At which biaxial strain in the (10-10) plane would the maximum atomic spin moment of MnNiP (P-62m) come to 2.258 μB, within 0.005 μB? We answered this with PBEsol runs in GPAW. Only the settings 0, +0.8, +1.6 and +2.4 % were accessible to the calculations.

We started at 0 %, which gave 2.188 μB. With the first run at one end of the range and its value too low, the remaining settings all lay on one side. We ran +0.8 % next and obtained 2.221 μB. A straight line through the last two runs reached the target at about +1.70 %. The nearest available setting was +1.6 %, which gave 2.255 μB. This was within the tolerance, and the search ended after three runs.